For InAuSeS (R3m) I looked for the pressure that gives a lattice parameter c of 18.565 Å, accepting a deviation of up to 0.020 Å. The calculations were done with PBE in CP2K. Runs are available only at 0, 2, 4 and 6 GPa.

The first run, at 0 GPa, gives 19.017 Å. Status: the value is too high. From physics, pressure usually shortens the lattice parameters. I therefore ran 2 GPa next, which returned 18.847 Å. A straight line through the last two runs reaches the target at about 5.3 GPa. The nearest available setting is 6 GPa, which gives 18.563 Å. That meets the target within tolerance. I ended the search after three runs.

The complete run log, in order of execution, is as follows.

| pressure (GPa) | c (Å) |
|---|---|
| 0 | 19.017 |
| 2 | 18.847 |
| 6 | 18.563 |